Search among films that contain arsenic by electron affinity

Among 11 films that contain arsenic, a crystal with an electron affinity of 3.823 eV within 0.040 eV is sought. The electron affinity is calculated for one candidate at a time, with PBE in SIESTA. The geometries used here were obtained from an earlier relaxation with PBEsol. Listed below is the band gap of every candidate, as known from earlier calculations.

| candidate | crystal structure | film | band gap (eV) |
|---|---|---|---|
| AlGaInAs3(11-20) | P3m1 | 6.2 Å | 0.374 |
| Al6SbAs3P2(010) | Cm | 12.1 Å | 0.706 |
| In3Sb2As(11-20) | P3m1 | 9.0 Å | 0.877 |
| GaInSbAs(11-20) | P3m1 | 8.6 Å | 1.206 |
| Ga3As2P(11-20) | P3m1 | 9.9 Å | 0.857 |
| CoAs2(010) | P2_1/c | 5.8 Å | 0.265 |
| AlIn4As3P2(100) | C2 | 18.7 Å | 1.000 |
| GaAs(10-10) | wurtzite | 6.9 Å | 1.222 |
| Al3In2As5(11-20) | R3m | 6.2 Å | 0.366 |
| AlGa2As2N(100) | Imm2 | 3.7 Å | 0.451 |
| AlGaIn2As4(010) | Cm | 10.4 Å | 0.889 |

The choice is guided by earlier results for films that contain arsenic, in which a larger band gap mostly came with a smaller electron affinity. A value of 4.699 eV is calculated for the first candidate, Al3In2As5(11-20). A larger band gap is sought because the last value is too high. The candidate AlIn4As3P2(100) (1.000 eV) is taken and gives 3.300 eV. A straight-line estimate through the last two results gives a band gap of about 0.763 eV. The nearest remaining candidate, Al6SbAs3P2(010) at 0.706 eV, yields 4.239 eV. From a straight line through the two most recent points, a band gap of about 0.836 eV is expected to meet the target. Among those left, Ga3As2P(11-20) (0.857 eV) is nearest, and its result is 4.064 eV. As the last value lies above the target, AlGaIn2As4(010), with a larger band gap of 0.889 eV, follows. It yields 4.003 eV. No crystal was found. The band gap sought was narrowed to the range from 0.889 eV to 1.000 eV by the results and the guiding rule, and no untried candidate falls within it. The closest value, 4.003 eV, was recorded for AlGaIn2As4(010).